**Dependence of the mean nearest-neighbour distance of GeTe (R3m) on biaxial strain in the (0001) plane**

Calculations with PBEsol in VASP serve to find the biaxial strain in the (0001) plane that brings the mean nearest-neighbour distance of GeTe (R3m) to 2.800 Å, to within 0.002 Å. Calculations are available only at -2.4, -1.6, -0.8 and 0 %, so the answer must be chosen from these settings.

The first run, at −0.8 %, gives 2.822 Å. The value so far is too high. Since stretching a crystal usually moves its atoms apart, the next run uses −2.4 %, which gives 2.799 Å. The target of 2.800 Å is thereby reached within the tolerance, after two runs in total.